In this example we search for a value of the share of Zn replaced by In. At that value, the lattice parameter c of V4Zn5 (I4/mmm) should be 3.241 Å, give or take 0.010 Å. We use PBEsol in VASP 6.6.1 for every run. Only the following settings can be chosen for a run: 0, 6.67, 10 and 20 %.

Let us start with 0 %. The result is 3.165 Å. A result that is too low at the outermost setting leaves only one direction open. The subsequent run therefore used 10 %, for which the value was 3.199 Å. The last two runs define a straight line. That line hits the target near 22.4 %. We run at 20 %, the nearest setting, and obtain 3.264 Å. Look at 10 % and 20 %. No other setting lies between them. The target of 3.241 Å falls between their results. But both results miss the tolerance. So the search ends with 20 % as the closest, at 3.264 Å. Drawing a straight line between the two results gives about 16.5 %.